**Locating a prescribed mean nearest-neighbour distance within crystals that contain bismuth**

Target: a mean nearest-neighbour distance of 2.8398 Å, within 0.0400 Å. Candidates: 9 crystals that contain bismuth. Method: r2SCAN in VASP, one candidate per run.

For each candidate, the mean atomic mass is known in advance. The table lists it.

```
candidate    structure  mean atomic mass (u)
Au12Bi3Sb         Fmm2                   195
Bi4PIO4           C2/m                   106
KMnBi           P4/nmm                   101
LiBiI4            Imma                   121
AuBi3       Cu3Au type                   206
Ge3Bi2O9        P6_3/m                    56
LiAgBi2O6           R3                    63
Ta2PbBi2O9      I4/mmm                    81
InAu3BiSb         Cmme                   173
```

Among crystals that contain bismuth, a higher mean atomic mass has mostly gone with a larger mean nearest-neighbour distance in earlier results. The search uses this as a guide.

Run 1: Ta2PbBi2O9, with a mean nearest-neighbour distance of 2.1113 Å. Too low. A crystal with a higher mean atomic mass is chosen, InAu3BiSb (173 u), and gives 2.8142 Å. The crystal meets the criterion, so no further candidate is needed. Total: two runs.